For CsAu (CsCl type), the strain along [001] under uniaxial stress is sought at which the minimum direct gap amounts to 1.439 eV, with a tolerance of 0.005 eV. Calculations with PBE+D3(BJ) in GPAW 26.7.0 serve to find it. The settings open to calculation are restricted to -3.6, -2.4, -1.2 and 0 %.

A value of 1.500 eV results from the first run, at 0 %.

The first run was made at the outermost setting available, and the value it gave lies above the target. Only settings on one side therefore remain, and the next run is made at -2.4 %, which gives 1.442 eV. Since this falls within the tolerance, the search is complete, two runs having been made.